# Finding the strain along [001] under uniaxial stress that gives BaSrHf2O6 (P4/mmm) a chosen mean nearest-neighbour distance

At which strain along [001] under uniaxial stress does the mean nearest-neighbour distance of BaSrHf2O6 (P4/mmm) reach 2.240 Å within 0.001 Å? Determined by calculations with PBE in VASP. Runs are possible only at -1, -0.5, 0, +0.5 and +1 %.

At 0 %: 2.247 Å. −0.5 % comes next, because the value is too high and stretching a crystal usually moves its atoms apart. It yields 2.243 Å. By a straight line through the last two runs, the target lies at about −0.87 %. Run at −1 %, the nearest available: 2.240 Å. The search is complete after three runs, as this result lies within tolerance.